Tuning the film height of TiSe2 (single layer) by biaxial strain in its plane

Goal: find the biaxial strain in its plane at which TiSe2 (single layer) has a film height of 2.815 Å, within 0.005 Å. We use GFN1-xTB calculations in tblite 0.8.0. The data set covers -2, -1, 0, +1 and +2 % and no other settings.

At 0 %, the first run gives 2.869 Å. This is above the target, and the direction is not yet known. The next run is at -1 % and gives 2.897 Å. A linear estimate places the target at about +1.9 %. So the next run is at +2 %, which gives 2.816 Å. The result is within the tolerance, so no further run is needed.